For a set of 15 germanium-doped crystals that contain arsenic, a candidate with a maximum gap near the Fermi level of 0.36 eV, within 0.05 eV, was sought. The calculations were performed with GPAW 26.7.0 and r2SCAN, one candidate at a time. For each candidate, the distance to the site's neighbours obtained in earlier calculations is summarized in the table below.

```
candidate   crystal structure                      defect  mean distance to neighbours (Å)
Al2AsP                    R3m  Ge-doped, cell of 28 atoms                            2.444
AlGaSbAs                  R3m  Ge-doped, cell of 28 atoms                            2.640
B5As2P3                  Imm2  Ge-doped, cell of 30 atoms                            2.075
AlInAsP                   R3m  Ge-doped, cell of 28 atoms                            2.531
Al4As3P                  Amm2  Ge-doped, cell of 32 atoms                            2.474
Al2GaAs2P                  Pm  Ge-doped, cell of 24 atoms                            2.456
Al5GaAs6                   Cm  Ge-doped, cell of 36 atoms                            2.440
In5AsP4                   R3m  Ge-doped, cell of 30 atoms                            2.588
Al3Ga2As5                 R3m  Ge-doped, cell of 30 atoms                            2.517
B3AsP2                   Pmm2  Ge-doped, cell of 24 atoms                            2.272
Al2Ga3As5                 R3m  Ge-doped, cell of 30 atoms                            2.507
Al2SbAs                   R3m  Ge-doped, cell of 28 atoms                            2.452
AlGaInAs3                  Cm  Ge-doped, cell of 24 atoms                            2.539
AlGa3SbAs3                 Pm  Ge-doped, cell of 32 atoms                            2.543
AlAs                 wurtzite  Ge-doped, cell of 36 atoms                            2.529
```

Earlier results for germanium-doped crystals that contain arsenic show that those with a larger distance to the site's neighbours mostly have a smaller maximum gap near the Fermi level. This trend was used to guide the choice of candidates. The first candidate was Ge-doped AlInAsP, for which a maximum gap near the Fermi level of 1.21 eV was obtained. A crystal with a larger distance to the site's neighbours was required, since the result was too high. For Ge-doped AlGaSbAs, with 2.640 Å, the calculation yielded 0.34 eV. Agreement within the tolerance was thereby obtained, and the search among the crystals was ended after two runs.